The question is what pressure brings the mean nearest-neighbour distance of Sn3As2 (Pn-3m) to 2.923 Å, give or take 0.002 Å. It is settled by PET-OMat-S calculations in UPET. The choice is restricted to 0, 0.5, 1 and 1.5 GPa.

The search begins at 0 GPa, which gives 2.949 Å.

1 GPa is tried next because the value so far is too high and pressure usually brings the atoms closer together. The result is 2.924 Å.

That meets the target of 2.923 Å within the tolerance, so no further runs are needed.